Finding the biaxial strain in the (0001) plane that gives Si2Ge3C (P3m1) a chosen density

For Si2Ge3C (P3m1), the density should reach 4.032 g/cm³, give or take 0.004 g/cm³. The setting varied is the biaxial strain in the (0001) plane, and each run uses GFN1-xTB in tblite. Runs are available only at the following settings: -1.5, -1, -0.5 and 0 %.

The search starts at 0 %, which gives 3.975 g/cm³.

At this point the value is too low. We know that stretching a crystal usually lowers its density. Following that, the next choice is -1 %, and the result is 4.032 g/cm³.

That is within the tolerance, so the search ends here.